### Screening crystals that contain scandium for a chosen band gap

With PW91 in GPAW 26.7.0, the band gap of 15 crystals that contain scandium is calculated in turn to find one within 0.10 eV of 0.93 eV. The structures were relaxed beforehand with PBE. For all candidates the mean atomic mass is known beforehand:

| candidate | structure | mean atomic mass (u) |
|---|---|---|
| ScIn3Fe2S8 | R-3m | 54.1 |
| ScAlCl6 | R-3 | 35.6 |
| ScNiBi | half-Heusler | 104.2 |
| ScAl2GaN4 | Cm | 28.1 |
| YScAl2O6 | P-3m1 | 28.4 |
| Sc2PBr2Cl | Pmmm | 52.7 |
| ScTlS2 | P6_3/mmc | 78.4 |
| Sc2SeO2 | I4/mmm | 40.2 |
| KScZr2O6 | P4/mmm | 36.2 |
| ScCuS2 | P3m1 | 43.2 |
| ScAl2InN4 | I-4 | 33.7 |
| Sc3InO6 | Cm | 34.6 |
| Sc2AlN3 | I4/mmm | 26.5 |
| ScNbN2O | Cmmm | 36.4 |
| Sc5InN6 | P2/m | 35.3 |

For crystals that contain scandium, earlier results link a higher mean atomic mass to lower values of band gap in most cases, which guides the choice of candidate.

1. Calculated first, Sc2SeO2 gives 1.18 eV.
2. The value is too high, so ScCuS2 is tried next for its higher mean atomic mass of 43.2 u. It gives 0.87 eV.

This crystal is the one looked for, found after two runs.